The question is at which pressure the maximum zone-centre phonon frequency without LO shift of Si7Ge (Pmm2) equals 522.99 cm⁻¹, to within 1.00 cm⁻¹. It is answered by PBEsol calculations carried out in VASP. Runs are available only at the following settings: 0, 1, 2, 3 and 4 GPa.

The initial calculation at 0 GPa yields 500.87 cm⁻¹.
The first run used a setting at one end of the available range and gave a value below the target. Only settings on one side remain. The next run uses 1 GPa and gives 506.61 cm⁻¹.
The last two results, joined by a straight line, put the target near 3.9 GPa. The run is made at 4 GPa, the closest available setting, and gives 522.88 cm⁻¹.
The result agrees with the target of 522.99 cm⁻¹ within the tolerance. The search is complete after three runs.